Finding a target minimum direct gap among crystals that contain arsenic

We look for a minimum direct gap of 1.2 eV, within 0.1 eV, among 12 crystals that contain arsenic. Each candidate is calculated separately. The method is LDA, the program VASP. The crystal structures were relaxed beforehand with PBE.

Each candidate's mean atomic mass is known in advance. It is listed below.

```
candidate   structure  mean atomic mass (u)
GaAlAs2          C222                    62
Ga8AsP7         F-43m                    53
LiGaAsI           R3m                    70
NaCaAsO4         Pnma                    29
Y4CdAs4S          R3m                    80
Li2TaAsO6         R-3                    37
Ga2In3AsP4        R3m                    68
Al2AsP             Cm                    40
Al3GaInAs5        R3m                    64
AlGa5As6           R3                    69
PbAs2S4          Pnma                    69
NaCdAsO4         Pnma                    39
```

Among crystals that contain arsenic, a higher mean atomic mass mostly goes with a smaller minimum direct gap. Earlier results show this. It guides our choice. We begin with Li2TaAsO6 and obtain 3.0 eV. This lies above the target. So we move to a higher mean atomic mass. GaAlAs2 has 62 u and gives 0.7 eV. Linear estimate puts the mean atomic mass at about 57 u, so Ga8AsP7 (53 u) is next. It gives 1.2 eV. So this is the crystal we were looking for.